Goal: among 8 silicon-doped crystals that contain phosphorus, a crystal with a maximum gap near the Fermi level of 0.93 eV (within 0.02 eV). Each candidate was run singly with r2SCAN in GPAW 26.7.0.

Earlier calculations had given the change in volume per atom for every candidate. These values are listed below.

| candidate | crystal structure | defect | change in volume (%) |
|---|---|---|---|
| Na3P | P6_3/mmc | Si-doped, cell of 24 atoms | 2.79 |
| Al2In2AsP3 | Pm | Si-doped, cell of 32 atoms | −0.21 |
| CdP2 | I4_122 | Si-doped, cell of 24 atoms | 0.60 |
| B3AsP2 | Pmm2 | Si-doped, cell of 24 atoms | 3.96 |
| AlIn3As2P2 | Pmm2 | Si-doped, cell of 32 atoms | 0.46 |
| Al2BP3 | P3m1 | Si-doped, cell of 24 atoms | −1.58 |
| B2PN | P-4m2 | Si-doped, cell of 32 atoms | 4.24 |
| Zn2PBr | P3m1 | Si-doped, cell of 36 atoms | 0.79 |

The next candidate was chosen using earlier results for silicon-doped crystals that contain phosphorus, in which a larger change in volume per atom mostly came with a smaller maximum gap near the Fermi level.

Started with Si-doped Na3P, which gave 0.48 eV.

To bring the value up toward the target, a smaller change in volume per atom was tried: Si-doped Al2In2AsP3, at −0.21 %, which gave 1.03 eV.

From a straight line through the last two points, the target lay at a change in volume per atom of about 0.34 %. Si-doped AlIn3As2P2, at 0.46 %, was the closest match left, and it gave 0.95 eV.

Its result lay within the tolerance, so this was the crystal looked for. The search ended after three runs.